## Searching among crystals that contain phosphorus for a given Fermi velocity

The question is which of 9 crystals that contain phosphorus has a Fermi velocity of 3.025 ×10⁵ m/s to within 0.100 ×10⁵ m/s. The Fermi velocity is obtained candidate by candidate from LDA calculations in Quantum ESPRESSO 7.5. The calculations use crystal structures that had already been relaxed with another method, PBE. Each candidate's mean atomic mass is known already. These values are listed below.

| candidate | structure | mean atomic mass (u) |
|---|---|---|
| MnMoP2 | P-3m1 | 53.21 |
| TaNbAsP | Imm2 | 94.94 |
| Ir2P | antifluorite | 138.47 |
| TaNbPC | P-6m2 | 79.21 |
| NbP | rock salt | 61.94 |
| HfMoP2 | P-3m1 | 84.10 |
| CoMoP2 | P-3m1 | 54.21 |
| AlFePN | P3m1 | 31.95 |
| FeMoP2 | P-3m1 | 53.44 |

Earlier results for crystals that contain phosphorus show that those with a higher mean atomic mass mostly have a higher Fermi velocity, and we use this to guide the choice of the next candidate.

The search starts with Ir2P, for which the result is 9.650 ×10⁵ m/s.

That is too high, so the next candidate should have a lower mean atomic mass: FeMoP2, with 53.44 u, which gives 3.009 ×10⁵ m/s.

We have therefore found the crystal in question and can stop here.